For TaSe2 (single layer), the biaxial strain in its plane is sought that gives a mean nearest-neighbour distance of 2.622 Å, with a tolerance of 0.002 Å. All runs use PET-OMat-S in UPET. The available settings are limited to -2, -1, 0, +1 and +2 %, and each run uses one of these.

An initial run at 0 % returns 2.614 Å. The current result is too low. It is known that stretching a crystal usually moves its atoms apart, so the search moves to +1 %, where the value is 2.623 Å. This is within the tolerance, and the search ends. Interpolation between runs: exactly 2.622 Å at about +0.89 %.